**Which biaxial strain in the (0001) plane brings TiWN2 (P-6m2) to the target Fermi velocity?**

The aim is to find the biaxial strain in the (0001) plane at which TiWN2 (P-6m2) reaches a Fermi velocity of 2.61 ×10⁵ m/s, to within 0.02 ×10⁵ m/s. We use r2SCAN calculations, run in GPAW 26.7.0. For the structures, we relied on a prior relaxation with PBEsol. Calculations are only available at the following settings: -1, 0, +1 and +2 %.

We start at 0 %, which gives 2.45 ×10⁵ m/s. The result is too low, and with just one run the direction is unclear. We therefore try +2 %, which gives 2.81 ×10⁵ m/s.

From a straight line through the two latest points, the target should lie near +0.9 %. At +1 %, the nearest available setting, we get 2.62 ×10⁵ m/s. This is close enough to the target of 2.61 ×10⁵ m/s, and the search ends after three runs.